Lattice parameter c of Ge (R-3) as a function of share of Ge replaced by Si

The aim was to find the share of Ge replaced by Si at which the lattice parameter c of Ge (R-3) reached 5.9138 Å, within 0.0080 Å. This was answered with r2SCAN calculations in VASP 6.6.1. The set of settings was fixed in advance at 0, 12.5, 50, 87.5 and 100 %, so runs could be made at these values only.

The first run, at 87.5 %, gave 5.6802 Å. Too low so far. One run alone could not show the direction, and a second was made at 50 %, with 5.7757 Å. The step had helped but fell short, and a run further on at 12.5 % gave 5.8888 Å. A straight line through the last two runs reached the target at about 4 %. The nearest setting available, 0 %, gave 5.9093 Å. This was within the tolerance, and the search ended after four runs.